## How I picked one of the crystals that contain arsenic for its maximum atomic spin moment

To find which of 11 crystals that contain arsenic reaches a maximum atomic spin moment of 1.2 μB (within 0.1 μB), I ran LDA in CP2K 2026.2 on one candidate after another. All geometries had been relaxed with PBE before I ran these calculations.

I collected the density of states near the Fermi level of the candidates from earlier calculations in this table:

```
candidate   structure  DOS within 0.2 eV of the Fermi level (states/eV per atom)
Mn3Ni3AsP2        P-6                                                       0.76
Ca2VAsO6         I4/m                                                       0.44
NaFe2As2       I4/mmm                                                       0.79
Cr2AsP         Pmn2_1                                                       1.03
Mn2SbAsO6         R3m                                                       0.15
TiMnBiAs         P3m1                                                       0.73
Mn3AsC          Pm-3m                                                       0.99
MnAs        NiAs type                                                       0.63
CrAs        NiAs type                                                       0.60
TiMnSbAs         P3m1                                                       0.69
Cr2AsP          P-6m2                                                       0.67
```

For crystals that contain arsenic, earlier results show that those with a higher density of states near the Fermi level mostly have a smaller maximum atomic spin moment, so I used that to guide the choice.

The first run, on Cr2AsP (P-6m2), gives 2.5 μB.

Since the value is too high, the next choice is Mn3AsC, whose density of states near the Fermi level is higher at 0.99 states/eV per atom. The result is 1.3 μB.

This is the one, and the search ends here.